Target: a Fermi velocity of 5.4 ×10⁵ m/s for ZrHfGeN (R3m), give or take 0.1 ×10⁵ m/s. The setting to find is the strain along [0001] under uniaxial stress. Calculations are done with LDA in SIESTA. The crystal structures were relaxed beforehand with PBEsol, a different method from the one used here. The available settings are -3, -1.5, 0, +1.5 and +3 %. There are no runs at any other setting.

The first calculation, at 0 %, yields 6.0 ×10⁵ m/s. +3 % next, since the result is too high and a single run shows no direction. It gives 6.6 ×10⁵ m/s.

On a straight line through the last two results, the target sits at about -3.0 %. At -3 %, the nearest setting, we get 5.4 ×10⁵ m/s. That is within the tolerance, so the search stops here.